Target: an effective hole mass of 1.73 mₑ ± 0.01 mₑ for YAl2GaN4 (P-42m). Setting varied: shear strain between [110] and [001]. Method: TPSS, run in VASP. Before these calculations, each structure was relaxed with PBEsol. Only the settings 0, +1.8, +3.6 and +5.4 % are available for runs.

At 0 % the first run gives 1.52 mₑ. An extreme setting was tried first, and its value is too low. The search therefore moves to the remaining side, starting with +3.6 %, which yields 1.60 mₑ.

Right direction, too short a step. Going further, to +5.4 %, gives 1.73 mₑ. This lies within the tolerance of the target, so no further run is needed. Total: three runs.